### Screening of crystals of space group Cmc2_1 by Young's modulus

The task is to find which of 11 crystals of space group Cmc2_1 has a Young's modulus of 141.8 GPa, within 7.0 GPa. The Young's modulus is calculated for one candidate at a time with MACE-MPA-0 in MACE. Earlier calculations provide the volume per atom for every candidate, as given in the following table.

```
candidate	volume per atom (Å³)
Sc2NbO5	13.4
Al3AsN2	13.7
Sc2SiO5	11.7
TaNb2N5	13.1
Ba2PbAs2	35.1
Zn2CdTe3	32.0
Ga3P2N	17.3
B3PN2	8.2
ScIn2N3	15.6
ZrTi3Si4	15.6
Ga4CO4	14.1
```

For crystals of space group Cmc2_1, previous results indicate that the Young's modulus is mostly lower when the volume per atom is larger. This is used to order the candidates.

The first calculation, for TaNb2N5, yielded 171.7 GPa. As the value is too high, the search moved to a larger volume per atom, choosing Ga3P2N (17.3 Å³). The calculation gave 98.4 GPa. Drawing a straight line through the previous two results pointed to a volume per atom of about 14.8 Å³. Among those left, Ga4CO4 (14.1 Å³) was closest. Its result was 103.0 GPa. The value lies below the target. The next calculation was for Sc2NbO5, which has a smaller volume per atom (13.4 Å³), and the result was 137.5 GPa. The result matches the target of 141.8 GPa, so this is the crystal that was looked for. The search took four runs.